The question is at which biaxial strain in the (010) plane the volume per atom of ScAl4InN6 (Cm) reaches 11.75 Å³, within 0.02 Å³, and PBEsol calculations in GPAW are used to find it. The choice is restricted to -1.5, -0.75, 0, +0.75 and +1.5 %, since those are the only settings at which runs can be made.

The first run, at −0.75 %, gives 11.65 Å³. At this point the result is too low. We know that stretching a crystal usually gives it more volume, so the search moves to 0 %, and that run gives 11.75 Å³. The result is within the tolerance, which ends the search after two runs.